## Strain normal to the plane of BeTe (zinc blende) as a function of biaxial strain in the (001) plane

Goal of this search: a strain normal to the plane of 1.28 % for BeTe (zinc blende), with a tolerance of 0.10 %. The setting varied is biaxial strain in the (001) plane. Calculations use PBEsol in VASP 6.6.1. The choice of settings is fixed. Calculations can be done at -1.6, -0.8, +0.8 and +1.6 %, and at no other values.

First try: −0.8 %. This gives 0.64 %. Here the result is too low. It is known that a crystal that is stretched in a plane usually gets thinner across it. Following this, we try −1.6 %. It yields 1.28 %. This is within the tolerance. The search ends.